We ask at which thickness of a film with (100) faces the surface energy of PtRu3 (Imm2) reaches 3.12 J/m², within 0.01 J/m², and answer this with PBEsol calculations in the unnamed code. It should be kept in mind that the calculations were restricted to 4.1, 5.4, 6.8 and 8.1 Å.

At 5.4 Å, the initial run returns 3.28 J/m². The value lies above the target. Since one run alone cannot show the direction, we try 4.1 Å next and obtain 3.12 J/m². With the result now inside the tolerance, the search ends. It required two runs in all.